The question is which biaxial strain in the (010) plane brings the volume per atom of Ta2O5 (C2/c) to 12.33 Å³, within 0.02 Å³. Each run uses r2SCAN in VASP. Available settings for runs: 0, +0.75, +1.5 and +2.25 %, and none in between.

The first run, at 0 %, gives 12.03 Å³. The current value is too low. As stretching a crystal usually gives it more volume, the search steps to +0.75 % and obtains 12.13 Å³. A linear estimate from the last two runs puts the target near +2.25 %. The closest setting, +2.25 %, yields 12.34 Å³. That meets the target of 12.33 Å³ within tolerance. The search stops here, after three runs.